## Crystals that contain molybdenum: matching a target transverse speed of sound

Among 8 crystals that contain molybdenum, one with a transverse speed of sound of 3.70 km/s is sought. The tolerance is 0.06 km/s. Candidates are calculated one after the other with PET-MAD-S 1.6 in UPET 0.3.1. Each candidate already has a calculated volume per atom. The values are as follows.

```
candidate   structure  volume per atom (Å³)
ReWMoO9          P3m1                  13.5
ScHfW2Mo2        Imm2                  18.2
AlIrMo6         P-4m2                  15.2
HfTiWMoSi4       Pmm2                  15.4
La2VMoN4        P-6m2                  12.5
HfTiW2Mo2        Imm2                  17.5
W2MoSi6          C222                  13.3
Ta4NbMoC6          Cm                  11.0
```

Earlier results cover crystals that contain molybdenum. In them, a lower transverse speed of sound usually accompanies a larger volume per atom. That trend guides which candidate comes next. HfTiWMoSi4 is calculated first. Its transverse speed of sound is 2.84 km/s. The result is below the target. So a crystal with a smaller volume per atom comes next: La2VMoN4, at 12.5 Å³. It yields 3.66 km/s. La2VMoN4 reaches the target of 3.70 km/s with 3.66 km/s. That took two runs.